# A search of sheets that contain selenium by electron affinity

Among 11 sheets that contain selenium, one with an electron affinity of 3.7 eV is wanted. Results within 0.1 eV count as a match. The electron affinity comes from r2SCAN+D3(BJ) calculations in GPAW 26.7.0, done for one candidate after another. The table below lists the mean nearest-neighbour distance of each candidate. These values come from earlier calculations.

```
candidate                  form  mean nearest-neighbour distance (Å)
Sn2SeS3                2 layers                                2.582
In2Se3             single layer                                2.700
Bi2TeSe2   parallel, Se over Se                                2.937
HfSe2              single layer                                2.670
In2SeS             single layer                                2.580
HgPSe3             single layer                                2.262
MoSe2              single layer                                2.534
HfTeSe     parallel, Se over Hf                                2.739
ZrSn3Se8           single layer                                2.708
Hf2SeS3            single layer                                2.561
AlSe                   4 layers                                2.452
```

We use a trend to guide the search. For sheets that contain selenium, earlier results link a larger mean nearest-neighbour distance to a larger electron affinity in most cases.

The search begins with Hf2SeS3. Its electron affinity is 5.1 eV.

The value lies above the target. A crystal with a smaller mean nearest-neighbour distance is therefore next. This is AlSe, at 2.452 Å. The result is 3.5 eV.

A linear estimate from the last two results gives a mean nearest-neighbour distance of about 2.466 Å. The closest remaining candidate is MoSe2, at 2.534 Å. Its result is 4.0 eV.

After three runs, no matching crystal was found. The search rule and the earlier results set the expected mean nearest-neighbour distance between 2.452 Å and 2.534 Å. However, no untried candidate has a mean nearest-neighbour distance in this interval. The nearest result belongs to AlSe, with a value of 3.5 eV.